Which of the crystals that contain indium has the minimum direct gap we want

The question was which of 13 crystals that contain indium comes to a minimum direct gap of 0.585 eV, within 0.100 eV. I calculated the minimum direct gap one candidate at a time with WC in SIESTA 5.4.2. The table below lists the volume per atom of each candidate, taken from earlier calculations.

```json
[
  {"candidate": "LiHf2InO6", "structure": "R3", "volume per atom (Å³)": 12.139},
  {"candidate": "Sc2InN3", "structure": "I4/mmm", "volume per atom (Å³)": 11.796},
  {"candidate": "CsInS2", "structure": "I4/mcm", "volume per atom (Å³)": 29.361},
  {"candidate": "InAlSb2", "structure": "R3m", "volume per atom (Å³)": 32.282},
  {"candidate": "ScAl2InO6", "structure": "Cm", "volume per atom (Å³)": 10.717},
  {"candidate": "InCuO2", "structure": "R-3m", "volume per atom (Å³)": 13.806},
  {"candidate": "GaInO3", "structure": "R3c", "volume per atom (Å³)": 11.232},
  {"candidate": "Al2GaInSbAsP2", "structure": "Pm", "volume per atom (Å³)": 24.673},
  {"candidate": "In2SiGeO7", "structure": "Cm", "volume per atom (Å³)": 12.471},
  {"candidate": "In4AsP3", "structure": "Pm", "volume per atom (Å³)": 26.428},
  {"candidate": "CuInS2", "structure": "I-42d", "volume per atom (Å³)": 21.172},
  {"candidate": "Zn2Al3InO8", "structure": "R-3m", "volume per atom (Å³)": 10.394},
  {"candidate": "YAl2InO6", "structure": "Cm", "volume per atom (Å³)": 11.307}
]
```

The choice was guided by earlier results for crystals that contain indium, where those with a larger volume per atom mostly have a smaller minimum direct gap.

My first choice was Al2GaInSbAsP2, and its minimum direct gap turned out to be 0.242 eV. Being too low, the result pointed to a crystal with a smaller volume per atom. That was CuInS2, at 21.172 Å³, with a result of 0.156 eV. The result for CuInS2 moved away from the target, against the rule of thumb, so the volume per atom is clearly not all that counts. I carried on with the search from there. To bring the value up, the next candidate needed a smaller volume per atom, so I took InCuO2 (13.806 Å³), which gave 0.621 eV. This is therefore the crystal the search was meant to find, reached after three runs.